My aim was to find the biaxial strain in the (001) plane for which the band gap of Sc2Al3InN6 (Amm2) comes to 0.60 eV with an accuracy of 0.02 eV. I did this with PBEsol in SIESTA. The atomic positions and cell shapes come from a relaxation that I had done before with PBE. I could only run the calculations at -2, -1, 0, +1 and +2 %.

My first run, at -1 %, gave 0.49 eV.

The value was below the target, but with only one run I did not know in which direction to change the setting. I therefore tried +1 % next and got 0.68 eV.

I drew a straight line through my last two results, which crosses the target near +0.2 %. The nearest setting available was 0 %, giving 0.59 eV.

The result is within the tolerance, which ended the search after three runs.